Calculations with PBE in VASP 6.6.1 were used to find the biaxial strain in the (001) plane at which the strain normal to the plane of MnO2 (Pnma) came to -2.18 %, to within 0.40 %. Runs were available for -3, -1.5, +1.5 and +3 %, and only for these.

The run at +3 % came first and yielded -3.95 %.

The value so far was too low. Because a crystal that is stretched in a plane usually gets thinner across it, the next run used +1.5 %, which gave -2.07 %.

This result, -2.07 % at +1.5 %, met the target, and the search stopped after two runs.